What we want is the share of Bi replaced by Sb at which PdPt3Bi8 (R-3) has a longitudinal speed of sound of 3.09 km/s, give or take 0.04 km/s. To find it, we run MACE-MPA-0 calculations in MACE. Before guessing, remember that the setting can only be 12.5, 62.5, 87.5 and 100 %, because those are the runs we are able to do.

Our first run is at 100 %, and it returns 3.85 km/s. Look at where we started: an end of the range, and the value was already too high. Only one direction is left, so we go to 87.5 %, which gives 3.72 km/s.

A linear estimate from the last two runs points to about 27 %. Taking the nearest available setting, 12.5 %, we get 3.09 km/s. Here the result is inside the tolerance, and the search is done after three runs.